# Finding the share of Ti replaced by Sn at which TiO2 (rutile) reaches a target lattice parameter c

Which share of Ti replaced by Sn gives TiO2 (rutile) a lattice parameter c of 3.09 Å? We accept results within 0.01 Å. The calculations use VASP with PBEsol. We can only run the calculation at 0, 25, 50, 75 and 100 %. No other settings are available.

The first setting is 0 %. It gives 2.94 Å. The first run already sat at an end of the range and came out too low. So the search can only move in one direction. We try 25 % next. It gives 3.01 Å. A straight line through the last two runs reaches the target at about 54 %. The nearest available setting is 50 %. It gives 3.09 Å. This meets the target. The search is over after three runs.